**Screening crystals that contain oxygen for a target density**

The aim is to find, among 12 crystals that contain oxygen, a crystal whose density is within 0.3 g/cm³ of 6.1 g/cm³. Each candidate is calculated in turn with PBE in VASP. Known values of mean atomic mass for the candidates are given below.

| candidate | mean atomic mass (u) |
|---|---|
| LaAgSO (I-4m2) | 73.7 |
| NbAlPb2O6 (Pmm2) | 63.0 |
| LuGaAg2O4 (C2/m) | 65.6 |
| LiTaGeO5 (Pnma) | 42.6 |
| W2GeSnO10 (Pm) | 51.4 |
| Mn2BiSbO6 (Cm) | 53.7 |
| MgZn7O8 (Pm) | 38.1 |
| TlAu7O4 (C2/m) | 137.3 |
| SiCO4 (P2_1) | 17.3 |
| AlIn2BO6 (R32) | 36.3 |
| Rb3K3Ag2O2 (Pmmm) | 62.1 |
| Pt2RhIrO8 (Immm) | 67.8 |

Among crystals that contain oxygen, a higher mean atomic mass has mostly gone with a higher density in earlier results. The choice is guided by this. The first candidate, TlAu7O4, gives 11.6 g/cm³. Since the result is too high, we turn to a lower mean atomic mass and take LaAgSO (73.7 u). It gives 6.0 g/cm³. This is the crystal sought, and the search ends.